Using PBEsol in GPAW, we calculate the maximum gap near the Fermi level of 11 point defects in crystals that contain tellurium one at a time until we find one that reaches 0.317 eV within 0.030 eV.

From earlier calculations we already know the distance to the site's neighbours of each candidate, as listed in the following table.

```
candidate   crystal structure                                                                 defect  mean distance to neighbours (Å)
GeSb2Te4                    –                                                          25% Si, sheet                             2.85
CdCu2SnTe4              I-42m                                             Mg-doped, cell of 32 atoms                             2.77
ZnTe                    I-4m2                      6.25% Li, +1.5% biaxial strain in the (001) plane                             2.67
Ge2SnTe2Se               P3m1                                              S-doped, cell of 24 atoms                             2.87
GeTe                      R3m   Sb-doped, +1.6% biaxial strain in the (0001) plane, cell of 32 atoms                             2.92
MgCdTe2                   R3m  As-doped, +0.75% biaxial strain in the (0001) plane, cell of 28 atoms                             2.59
Ge2TeSe                   R3m                                              I-doped, cell of 32 atoms                             3.08
BiSbTe3                     –                                      Pb-doped, sheet, cell of 20 atoms                             3.16
Zn2TeSe                   R3m                                             In-doped, cell of 28 atoms                             2.74
AlInTeC                   R3m                                                                 25% As                             2.44
Ga4Te2SeS                   –                                                          25% Ge, sheet                             2.60
```

Since earlier results for point defects in crystals that contain tellurium mostly pair a larger distance to the site's neighbours with a smaller maximum gap near the Fermi level, we can use the distance to the site's neighbours to steer the search among these candidates. Beginning with AlInTeC with 25% As, we find a maximum gap near the Fermi level of 0.528 eV. As the last result is too high, we pick As-doped MgCdTe2, whose distance to the site's neighbours of 2.59 Å is larger, and find 1.083 eV. The rule of thumb fails for As-doped MgCdTe2, whose result lies further from the target, and this reminds us that the distance to the site's neighbours is not the only influence. We carry on with the search. Since the result is too high, I-doped Ge2TeSe comes next. Its distance to the site's neighbours of 3.08 Å is larger. The calculation gives 0.284 eV. Since the value is too low, the search turns to a smaller distance to the site's neighbours, choosing Sb-doped GeTe (2.92 Å). It gives 0.278 eV. The result for Sb-doped GeTe moved away from the target, against the rule of thumb, so the distance to the site's neighbours is evidently not all that counts. We nevertheless continue the search. As the last result is too low, we pick S-doped Ge2SnTe2Se, whose distance to the site's neighbours of 2.87 Å is smaller, and find 0.311 eV. Since this is within the tolerance of the target, this crystal is the one we were looking for.